# Selecting from crystals that contain nitrogen by mean nearest-neighbour distance

From a set of 13 crystals that contain nitrogen, a crystal with a mean nearest-neighbour distance of 2.413 Å, within 0.030 Å, is to be found. For this, PET-OMat-S+D3(BJ) calculations in UPET are carried out on one candidate after another. The following table lists the candidates with their previously known mean atomic mass.

```
candidate  structure  mean atomic mass (u)
Ti2BrN2Cl       Pmm2                    40
Si5GeN8           Pm                    23
GaAlN2         P-4m2                    31
Sc3InN4         C2/m                    38
Al2PN            R3m                    25
Y3InN4          R-3m                    55
AlN        NiAs type                    20
ScAl5N6         C2/m                    22
Sn3N4         P6_3/m                    59
In4AsP2N         R3m                    76
ScAlN2          Cmmm                    25
KH2N        P4_2/ncm                    14
Hf3Ge3N8        Imm2                    62
```

In earlier results for crystals that contain nitrogen, the mean nearest-neighbour distances and mean atomic masses mostly rise together: a higher mean atomic mass goes with a larger mean nearest-neighbour distance. The search draws on this.

Beginning with ScAl5N6, the calculation yields a mean nearest-neighbour distance of 1.997 Å. As the value is too low, a candidate with a higher mean atomic mass is selected, namely Y3InN4, with 55 u. Its result is 2.401 Å. This satisfies the tolerance, so the crystal is the one sought. The search required two runs in total.